### Worked exercise: finding the share of Sn replaced by Ge that gives Si3Sn3N8 (Pm) a chosen band gap

Our target is a band gap of 1.5 eV for Si3Sn3N8 (Pm), with a tolerance of 0.1 eV. The quantity to vary is the share of Sn replaced by Ge. Calculations are done with LDA in SIESTA 5.4.2. Only the settings 0, 33.3, 66.7 and 100 % are available for the calculations.

Step 1: run at 66.7 %. The value is 2.6 eV. This is too high. One run alone does not tell us which way to go, so we try 33.3 %. It gives 2.1 eV.

The last step went the right way, but not far enough. We continue to 0 %. This gives 1.4 eV. The tolerance is met. The search took three runs. A finer estimate by interpolation puts exactly 1.5 eV at about 4.8 %.